Here the question is which of 11 crystals that contain arsenic reaches a density of 3.8 g/cm³, within 0.2 g/cm³. We answer it by calculating one candidate after another with PET-MAD-S 1.6 in UPET 0.3.1.

We already know the mean atomic mass of every candidate and list it below.

| candidate | mean atomic mass (u) |
|---|---|
| GaIn4BAs3P3 (Cm) | 71 |
| Ga10Sb7As2P (Pm) | 87 |
| ZnGaHgAs2 (P2/m) | 97 |
| InPt6As (P4/mmm) | 170 |
| Cd2Sn2AsP3 (C2) | 79 |
| B4SbAs2P (R3m) | 43 |
| Al6SbAs3N2 (P3m1) | 45 |
| Al5GaAs3P3 (Cm) | 44 |
| Na2Be2SbAs (P-6m2) | 43 |
| Y3AgAs2Te2 (P-4m2) | 97 |
| GaInAsP (Pmm2) | 73 |

The search draws on a trend among crystals that contain arsenic: in earlier results, those with a higher mean atomic mass mostly show a higher density.

The first candidate is Cd2Sn2AsP3, and its density is 5.0 g/cm³. Since the value is too high, the search moves to GaIn4BAs3P3, whose mean atomic mass is lower at 71 u. Its result is 5.1 g/cm³. For GaIn4BAs3P3, the value moves the wrong way despite its mean atomic mass, which shows the limits of the rule of thumb. The search continues. Since the value is too high, the search moves to Al5GaAs3P3, whose mean atomic mass is lower at 44 u. Its result is 3.3 g/cm³. A linear estimate calls for a mean atomic mass of about 52 u. The nearest candidate still untried is Al6SbAs3N2, at 45 u, and its result is 3.9 g/cm³. The search therefore ends with this crystal, after four runs.